## Among crystals of space group I4_1/amd, one with the right minimum direct gap

To find which of 9 crystals of space group I4_1/amd reaches a minimum direct gap of 1.7 eV, to within 0.1 eV, the candidates go through vdW-DF-C09 calculations in SIESTA 5.4.2 one at a time. Each candidate's mean nearest-neighbour distance has been calculated before. The values are as follows.

```
candidate,mean nearest-neighbour distance (Å)
TiO2,1.9340
HfO2,2.0566
BaCu2O2,1.9926
SrCu2O2,1.9637
ZrO2,2.0725
ZrSiO4,1.7213
SiO2,1.7757
SnO2,2.0976
CaCu2O2,1.9354
```

The search is guided by earlier results for crystals of space group I4_1/amd, in which a larger mean nearest-neighbour distance usually came with a smaller minimum direct gap.

For BaCu2O2, the first candidate, the result is 1.5 eV. That is too low, so the next candidate should have a smaller mean nearest-neighbour distance: SrCu2O2, at 1.9637 Å. It gives 1.7 eV. This crystal meets the target, and the search stops here.